# Finding the pressure that gives Ge7Sn (Cm) a chosen density

Our target is a density of 5.197 g/cm³ for Ge7Sn (Cm), within 0.009 g/cm³. We vary the pressure and calculate each setting with PBE in GPAW 26.7.0. We restrict the search to 0, 0.5, 1 and 2 GPa, since these are the only settings at which a run is possible.

Our first setting is 0 GPa. It gives 5.124 g/cm³. The last value is too low, and pressure raises the density. So we step to 0.5 GPa, where the calculation returns 5.169 g/cm³. The last two runs, joined by a straight line, put the target at about 0.81 GPa. We take 1 GPa as the nearest setting and find 5.213 g/cm³. We find no setting within the tolerance. The results for 0.5 GPa and 1 GPa enclose the target, 5.197 g/cm³, and 1 GPa lies closest at 5.213 g/cm³. Drawing a straight line between the two, we estimate the target at about 0.82 GPa.